Identification of a crystal with a given shear modulus among crystals of four elements

One of 13 crystals of four elements is to be identified whose shear modulus comes to 17.8 GPa, within 3.0 GPa. The candidates are calculated in turn with PET-OMat-S in UPET 0.3.1.

The volume per atom of each candidate is known from earlier calculations and is listed in the following table.

```
candidate    structure  volume per atom (Å³)
ZrHf3Si6Ge2         C2                16.800
ZrTi3Si2Ge2         Pm                16.332
Fe3CoSe2S2          Pm                13.477
Ga2In2As3N          Pm                22.879
Zn3BeSeS3         P3m1                19.593
Th3Co3SnPb2       Amm2                21.980
MgCdCu2O4         P3m1                12.992
InCuAu2Sn4        P2/m                24.306
Pb8Te3SeS4          Pm                30.502
Na4Ca2CS2       P4/mmm                23.078
HfV2WN2           P4mm                11.885
LiScCo4Se8       F-43m                19.785
Mn4CoNi2Pt        P4mm                12.864
```

In earlier results for crystals of four elements, the volume per atom and the shear modulus mostly move in opposite directions, a larger volume per atom corresponding to a lower shear modulus. This trend directs the search. Starting with ZrHf3Si6Ge2, one obtains 84.0 GPa. This is too high, so a crystal with a larger volume per atom is taken next: Pb8Te3SeS4, with a volume per atom of 30.502 Å³. It gives 16.8 GPa. The crystal sought has thereby been found, after two runs in total.